The target is a volume per atom of 11.96 Å³ for Sc5InN6 (Cmmm), with a tolerance of 0.02 Å³, and the setting to be varied is the biaxial strain in the (100) plane. The calculations are done with SevenNet-l3i5 in SevenNet. The calculations are possible at the settings -1, 0, +1 and +2 % and at no others.

The search begins at 0 %, where the result is 11.79 Å³. So far the value is too low. Since stretching a crystal usually gives it more volume, the next setting should lie on the side that corrects this, and +1 % was chosen. It gave 11.95 Å³. With this result the target of 11.96 Å³ is met within the tolerance, and the search ends.